Question: which biaxial strain in the (001) plane brings the band gap of GeO2 (Pccn) to 2.5 eV, within 0.1 eV? Method: PBEsol in GPAW. No setting other than 0, +1.5, +3 and +4.5 % is open for a run.

The search starts at 0 %. The result there is 3.0 eV. The search began at the end of the range. That first value was too high. So the remaining settings all lie on one side. Next comes +3 %, which gives 2.7 eV. The next setting comes from a straight line through the last two runs, which gives about +5.0 %. The nearest available choice is +4.5 %. The run there gives 2.5 eV. This is within the tolerance of the target. The search ends.